Target: a band gap of 4.5 eV, within 0.2 eV, among 9 crystals of space group P4/nmm. Each candidate is calculated in turn with PBEsol in FLEUR MaX-R8.1. The crystal structures had been relaxed with a different method, PBE, before these calculations.

Listed below is the mean atomic mass of each candidate, known beforehand.

| candidate | mean atomic mass (u) |
|---|---|
| CsLiBr2 | 75 |
| LaCuTeO | 87 |
| LaCuSeO | 74 |
| PdRuGe | 93 |
| CsLiCl2 | 53 |
| AuPd | 152 |
| PtSi | 112 |
| LaOF | 58 |
| LaCuSO | 63 |

Previous results for crystals of space group P4/nmm indicate that a higher mean atomic mass mostly comes with a smaller band gap. Candidates were chosen with this in mind.

The first candidate is CsLiCl2, with a band gap of 4.9 eV. The value lies above the target. A higher mean atomic mass is therefore sought, and LaOF, at 58 u, gives 4.4 eV. This crystal meets the target. The search was completed in two runs.